For Ge2SnTe3 (I4/mmm), which pressure gives a volume per atom of 26.1 Å³? A result within 0.1 Å³ counts. We find out with PBEsol in GPAW. Only a fixed set of settings can be run: 0, 1.5, 3, 4.5 and 6 GPa.

At 0 GPa, the first run gives 27.5 Å³. With the value too high, we look to what we know: pressure lowers the volume per atom. This points to 1.5 GPa, which gives 26.8 Å³. Using a straight line through the last two runs, we expect the target near 3.0 GPa. The closest setting is 3 GPa, and it gives 26.1 Å³. The search ends here, after three runs, since this result meets the target within the tolerance.

The following table sums up the runs. Rows follow the order in which they were made.

```json
[
  {"pressure (GPa)": 0, "volume per atom (Å³)": 27.5},
  {"pressure (GPa)": 1.5, "volume per atom (Å³)": 26.8},
  {"pressure (GPa)": 3, "volume per atom (Å³)": 26.1}
]
```